I want to find, among 13 crystals that contain gallium, one with a band gap of 0.5 eV within 0.1 eV. Each candidate is calculated separately with PBE+rVV10L in VASP. I took the crystal structures from earlier relaxations with PBE.

I use the known mean atomic mass of the candidates, given in the following table.

```
candidate   structure  mean atomic mass (u)
GaCuSe2         I-42d                 72.80
AlGaIn2As4         Pm                 78.25
ScAlGa2N4         R3m                 33.43
Sr2NbGaO6       Fm-3m                 43.39
ScGaO3             Cm                 32.54
GaInO3             Cm                 46.51
SrGaGeH          P3m1                 57.75
GaInCuAgO4       P3m1                 52.49
AlGaO3            R32                 28.94
MnGa           P4/mmm                 62.33
ScGaIn2N4        Cmmm                 50.04
AlGaIn5N7         R3m                 54.92
LaGa6Pd        P4/mmm                 82.96
```

In earlier results for crystals that contain gallium, the band gap is mostly smaller when the mean atomic mass is higher. This tells me which candidate to try.

1. I start with MnGa, whose band gap comes out as 0.0 eV.
2. To bring the value up I need a lower mean atomic mass, so I calculate AlGaIn5N7 (54.92 u) and find 0.0 eV.
3. The value is too low, so the next candidate is ScGaIn2N4, with a lower mean atomic mass of 50.04 u. It yields 0.5 eV.

The result is within the tolerance, so this is the crystal I wanted.